Finding the pressure that gives CsCdCl3 (cubic perovskite) a chosen minimum direct gap

The question now is at which pressure the minimum direct gap of CsCdCl3 (cubic perovskite) reaches 3.177 eV, to within 0.009 eV. I answer it with r2SCAN calculations in GPAW 26.7.0. My calculations are limited to the following settings: 0, 0.5, 1 and 1.5 GPa.

To start, I take 0 GPa and get 3.009 eV. Since the first run sat at the edge of the range and fell short, I can only move in one direction. I take 0.5 GPa and obtain 3.070 eV. If the value changed linearly, the target would be reached at about 1.38 GPa. The closest available setting is 1.5 GPa. It gives 3.182 eV. This is close enough to the target of 3.177 eV, and the search ends after three runs.